A volume per atom to order: choosing from crystals that contain lanthanum

Which of 11 crystals that contain lanthanum has a volume per atom of 26.60 Å³, within 0.70 Å³? I calculated the volume per atom with PET-OMat-S in UPET, one candidate at a time. The mean atomic mass is already known for all candidates, as listed here:

| candidate | mean atomic mass (u) |
|---|---|
| CaLa4ZnSe8 (I-4) | 92.35 |
| LaPtBi (half-Heusler) | 180.99 |
| CsK3Li2La2Cl12 (P-4m2) | 48.37 |
| La2Ir2I (P6_3/mmc) | 157.83 |
| RbLaSi4 (Pmmm) | 56.12 |
| La2CrAlO6 (R-3) | 45.28 |
| LaRuBi2O6 (R3) | 75.39 |
| La5As4P (Immm) | 102.52 |
| LaZnTlMoO6 (F-43m) | 60.06 |
| La5Pb3C (P6_3/mcm) | 147.57 |
| LaVN2 (P4/mmm) | 54.47 |

To pick the next candidate, I leaned on a pattern seen in earlier results for crystals that contain lanthanum: where the mean atomic mass is higher, the volume per atom is mostly larger as well. First up is La5Pb3C, with a volume per atom of 31.31 Å³. That is too high, so next comes a crystal with a lower mean atomic mass: La5As4P, with 102.52 u. It gives 29.30 Å³. The result is above the target, so I picked LaRuBi2O6, whose mean atomic mass is lower at 75.39 u. It gives 15.38 Å³. A straight line through the last two results puts the target at a mean atomic mass of about 97.26 u. Of the remaining candidates, CaLa4ZnSe8 comes nearest (92.35 u), and it gives 26.44 Å³. This is the crystal I was looking for, and the search ends after four runs.